### Crystals of space group Cmcm: looking for a given Drude plasma energy

Using PBEsol in the unnamed plane-wave code, we calculate the Drude plasma energy of candidates from a set of 10 crystals of space group Cmcm, one at a time, until one lies within 0.09 eV of 3.14 eV. From earlier calculations we already know the volume per atom of every candidate. The values are collected here:

| candidate | volume per atom (Å³) |
|---|---|
| TaB | 11.1 |
| TiNi | 13.3 |
| VB | 8.9 |
| CaSi | 23.0 |
| BaSn | 38.1 |
| CaSn | 29.3 |
| ScSi | 17.6 |
| TaSi2 | 14.7 |
| Pt2W | 15.0 |
| NbB | 11.2 |

Earlier results for crystals of space group Cmcm show that those with a larger volume per atom mostly have a lower Drude plasma energy. We use this to guide the choice. First we calculate TaSi2 and get 4.67 eV. To bring the result down, we choose CaSn, whose volume per atom of 29.3 Å³ is larger. Its result is 3.08 eV. That matches the target within the tolerance, and the search ends with this crystal.